Calculations with PET-MAD-S 1.6 in UPET 0.3.1 are used to find which of 10 crystals that contain selenium has a density of 10.366 g/cm³. Candidates are taken one by one, and a deviation of up to 0.060 g/cm³ is accepted. The table below gives the mean atomic mass of each candidate, known in advance.

| candidate | structure | mean atomic mass (u) |
|---|---|---|
| Mg2SeS | C2/c | 39.9 |
| ZrSiSe | P4/nmm | 66.1 |
| GaInTeSe | Fmmm | 97.8 |
| TiSe2 | P4_2/nmc | 68.6 |
| SrSe2 | I4/mmm | 81.9 |
| Zn6Te4SeS | C2 | 84.5 |
| ZnW6SiSe6 | P-6 | 119.3 |
| Cd3Se3O10 | P2_1 | 45.9 |
| Mg2HgTe2Se | I-4m2 | 97.2 |
| KAg3Se2 | C2/m | 86.8 |

Previous results for crystals that contain selenium suggest a link: a higher mean atomic mass mostly comes with a higher density. The choice of candidates follows this. The first candidate is Cd3Se3O10. Its density comes out as 5.317 g/cm³. That is too low, so the next candidate has a higher mean atomic mass: ZnW6SiSe6, with 119.3 u. It gives 10.388 g/cm³. This crystal is the one that was looked for, and the search ends after two runs.